The aim is to find the pressure for which BaZrN2 (P4/nmm) has a change in volume per atom of -11.01 %, to within 0.40 %. Calculations with r2SCAN, carried out in the unnamed code, serve this purpose. Calculations can be performed only at the following settings: 4, 8, 12 and 16 GPa.

The search begins at 4 GPa, where the result is -3.44 %. Because the initial run employed an extreme setting and its result exceeded the target, the search can continue in one direction only. The setting 8 GPa is taken next and yields -6.35 %.

The last two runs, joined by a straight line, indicate the target at roughly 14.4 GPa. The closest setting that can be used is 16 GPa, where the result is -11.14 %. With this result the target of -11.01 % is met within the tolerance, and the search is complete.

The complete set of runs is given in the table below, in chronological order.

```
pressure (GPa)	change in volume (%)
4	-3.44
8	-6.35
16	-11.14
```